Aim: find the share of Pt replaced by Cu at which Pt (fcc) has a linear thermal expansion coefficient at 300 K of 10.2 ×10⁻⁶/K, within 0.3 ×10⁻⁶/K. Calculations with PBEsol in VASP 6.6.1. Settings that can be run are limited to 0, 25, 50, 75 and 100 %.

At 0 % the first run gives 8.2 ×10⁻⁶/K. The starting setting was the end of the available range, and its value was too low. The search can move in one direction only. Next: 25 %, giving 8.9 ×10⁻⁶/K.

A straight line through the last two runs reaches the target at about 71 %. Nearest available setting 75 %: 11.3 ×10⁻⁶/K. Straight-line estimate: 52 %. Next run at the nearest available setting, 50 %. Result 10.2 ×10⁻⁶/K. The target was 10.2 ×10⁻⁶/K, and this result is within tolerance. Done.

Below is a list of each run from first to last.

```
share replaced (%)	linear thermal expansion at 300 K (×10⁻⁶/K)
0	8.2
25	8.9
75	11.3
50	10.2
```